It was to be determined at which biaxial strain in the (001) plane the volume per atom of SiGeO4 (C2) comes to 15.9 Å³ within 0.1 Å³. Calculations were performed with VASP 6.6.1 at the PBEsol level. Calculations can be performed only at the following settings: 0, +0.8, +1.6 and +2.4 %.

At +1.6 %, a value of 16.1 Å³ was obtained in the first run. A value that is too high has been obtained up to this point. Since stretching a crystal usually gives it more volume, the setting 0 % is selected next, and the result is 15.6 Å³. A straight line through the last two runs reaches the target at about +0.96 %. The nearest available setting, +0.8 %, was used next and gave 15.9 Å³. The tolerance is met, and the search is concluded with three runs in total.